Among 12 crystals of space group Amm2, I looked for a density of 11.4 g/cm³ to within 0.4 g/cm³, calculating one candidate at a time with r2SCAN in VASP.

Each candidate's mean atomic mass was available before the search:

```
candidate,mean atomic mass (u)
TaNb4C5,61.3
PtRu2W,145.3
MgSiP2O8,20.2
Pd2Pt3RuSi3,109.3
Ni5IrWMo,95.7
TaRe2WP4,107.6
In4As3P,89.4
MgZnSn4O10,45.3
In5PS4Cl2,67.0
Ni3Ru7,88.4
Cs5KS6,74.7
Ga3InAs4,78.0
```

Among crystals of space group Amm2, earlier results suggest that a higher mean atomic mass mostly goes with a higher density. That gave me a way to choose.

The first candidate is Ga3InAs4, and its density comes out as 5.4 g/cm³.

Since the value is too low, I chose Pd2Pt3RuSi3, with a mean atomic mass of 109.3 u, which is higher. The result is 12.5 g/cm³.

By a straight line through the last two points, the target should lie at a mean atomic mass near 104.5 u. I chose TaRe2WP4 (107.6 u) and got 12.3 g/cm³.

The result is above the target, so I picked Ni5IrWMo, whose mean atomic mass is lower at 95.7 u. It gives 13.0 g/cm³.

With Ni5IrWMo, the value went the wrong way despite the rule of thumb. Clearly the mean atomic mass is not the whole story, and the search continues. Since the value is too high, I chose Ni3Ru7, with a mean atomic mass of 88.4 u, which is lower. The result is 11.6 g/cm³.

So this is the crystal the search was meant to find.